**Determination of the biaxial strain in the (010) plane that sets the volume per atom of Lu2TaNbO8 (P2)**

Question: at which biaxial strain in the (010) plane does the volume per atom of Lu2TaNbO8 (P2) reach 12.16 Å³, within 0.02 Å³? Calculations with PBE in the unnamed code are used to answer it. The settings at which a run can be performed are -2.4, -1.2, 0, +1.2 and +2.4 %, and no intermediate values are available.

A first calculation at 0 % gives 12.23 Å³. -2.4 % is chosen next because the value so far is too high and stretching a crystal usually gives it more volume. It gives 12.10 Å³. A straight line through the two latest results gives about -1.3 %. The nearest setting that can be used is -1.2 %. It gives 12.16 Å³. This meets the target of 12.16 Å³: at -1.2 % the value is 12.16 Å³. The search took three runs.